For Al2AsP (R3m), we look for the biaxial strain in the (0001) plane giving a minimum direct gap of 2.09 eV, accepting results within 0.04 eV. The calculations use G0W0@PBE in VASP. The geometries used here were obtained from an earlier relaxation with PBEsol. The permitted settings are fixed at 0, +1.5, +3 and +4.5 %, and no other values can be requested.

A first calculation at 0 % returns 2.96 eV. The first run used a setting at the end of the available range, and its result was too high. Only settings on one side therefore remain, and the next to try is +1.5 %, which gives 2.81 eV. Still short of the target, although the direction was correct. A run further on, at +4.5 %, returns 2.10 eV. The run at +4.5 % gives 2.10 eV, which is close enough to 2.09 eV. In total, three runs were needed.